# The density of WO3 (P4/nmm) as a function of biaxial strain in the (110) plane

Using PBE in ABINIT 10.8.3, we search for the biaxial strain in the (110) plane that gives WO3 (P4/nmm) a density of 6.89 g/cm³, within a tolerance of 0.02 g/cm³. Only the settings -3, -2, -1 and 0 % can actually be computed here.

At 0 %, the first result is 6.74 g/cm³. So far the result is too low. We know that stretching a crystal usually lowers its density. That points us to -2 %, and this run gives 7.01 g/cm³.

Drawing a straight line through the last two results, we expect the target at about -1.1 %. At -1 %, the nearest setting we can use, the result is 6.88 g/cm³. That meets the target, so we stop after three runs.